This search covers 10 crystals of space group P-4m2. The goal is an elastic constant C13 of 141.90 GPa within 4.00 GPa, and we calculate candidates one at a time using MACE-MPA-0 in MACE 0.3.16.

We already have the formation energy for all candidates from earlier calculations. Here they are:

| candidate | formation energy (eV/atom) |
|---|---|
| AlIn5P6 | −0.288 |
| Al2SbAs | −0.293 |
| Co4Ni3Mo | 0.021 |
| FeCo3Cu3Mo | 0.159 |
| TiNbSe4 | −0.581 |
| TiTa3Co8 | −0.242 |
| AlBP2 | −0.246 |
| RbMgScN2 | −0.795 |
| CeIn3Hg2Rh | −0.328 |
| NbSi3C4 | −0.074 |

Among crystals of space group P-4m2, a higher formation energy has mostly gone with a higher elastic constant C13 in earlier results. We use that to guide the choice.

To start, we calculate RbMgScN2 and get 8.53 GPa.

That is too low, so a crystal with a higher formation energy is next: TiTa3Co8, whose formation energy is −0.242 eV/atom. It gives 182.20 GPa.

A straight line through the last two results puts the target at a formation energy of about −0.370 eV/atom. Of the candidates left, CeIn3Hg2Rh comes nearest (−0.328 eV/atom), and it gives 47.63 GPa.

From a straight line through the last two results, the target lies at a formation energy of about −0.268 eV/atom. The best match left is AlIn5P6, with −0.288 eV/atom, and it gives 60.08 GPa.

Below the target. AlBP2 has a higher formation energy, −0.246 eV/atom, and gives 64.90 GPa.

The search stops here without a match. Going by the results so far and the rule that guided the search, the crystal we are after should have a formation energy between −0.246 eV/atom and −0.242 eV/atom, but none of the candidates not yet tried falls in that range. The closest result came from TiTa3Co8, at 182.20 GPa. This took five runs in total.